Here we have 12 crystals of space group Imm2, and we want the one whose minimum direct gap is 0.845 eV, give or take 0.080 eV. The minimum direct gap of each candidate gets calculated with PBE in VASP, one after the other.

So we start from what earlier calculations give for the mean nearest-neighbour distance of each candidate:

```
candidate,mean nearest-neighbour distance (Å)
CaHfAl2O6,1.95
HfTi2SnO8,1.98
Cd3Se2S,2.61
Y2Sc3Al2N7,2.18
ZrTi2GeO8,1.95
AlGa3InN5,1.98
AlGa2SbP2,2.45
Cd2HgS3,2.57
Cd2HgSeS2,2.60
Zn7Te2Se2S3,2.43
KNa2AuO2,2.26
Mg4CdSe4S,2.55
```

Because earlier results for crystals of space group Imm2 show a larger mean nearest-neighbour distance mostly paired with a smaller minimum direct gap, the mean nearest-neighbour distance guides which candidate to try.

First up is CaHfAl2O6, at 4.179 eV. The result exceeds the target, and the search turns to a larger mean nearest-neighbour distance. The choice is Cd3Se2S, at 2.61 Å, which yields 0.616 eV. From a straight line through the last two results, we'd want a mean nearest-neighbour distance around 2.57 Å. That points to Cd2HgS3 (2.57 Å), with a result of 0.473 eV. Here the rule of thumb fails, since Cd2HgS3 ends up further from the target, so something besides the mean nearest-neighbour distance plays a part. Since we're below the target, we try AlGa2SbP2, with its smaller mean nearest-neighbour distance of 2.45 Å. It gives 0.678 eV. Below the target. Next is Zn7Te2Se2S3, whose mean nearest-neighbour distance is smaller at 2.43 Å, giving 0.883 eV. That matches 0.845 eV, so the search ends here after five runs.